MgO2 (Pa-3): setting the mean nearest-neighbour distance by means of the biaxial strain in the (001) plane

A search was made for the biaxial strain in the (001) plane at which the mean nearest-neighbour distance of MgO2 (Pa-3) equals 1.6164 Å to within 0.0020 Å, using HISS as implemented in the unnamed code. Calculations are available only at -4.5, -3, -1.5 and 0 %, so the search is confined to these settings.

At 0 %, the initial run yields 1.6504 Å. Because stretching a crystal usually moves its atoms apart, a result that is too high points to the side of the range where -1.5 % lies, and the run at that setting gave 1.6388 Å. According to a linear estimate from the last two runs, the target lies near -4.4 %. At -4.5 %, the nearest setting available, the calculation yields 1.6171 Å. This lies within the tolerance, and the search ended there.